The aim is to find the pressure that gives LaFeO3 (cubic perovskite) a lattice parameter a of 3.831 Å, to within 0.003 Å. We run calculations with PBE in GPAW 26.7.0 to find it. The runs are limited to 0, 2, 4 and 6 GPa.

The first result, at 2 GPa, is 3.865 Å. The result was too high, so the setting had to change. From physics, pressure usually shortens the lattice parameters. This points to 4 GPa, which gave 3.843 Å. The last two runs give a linear estimate of about 5.1 GPa. The nearest available setting is 6 GPa. It gives 3.829 Å. So the target of 3.831 Å is met within the tolerance. It took three runs.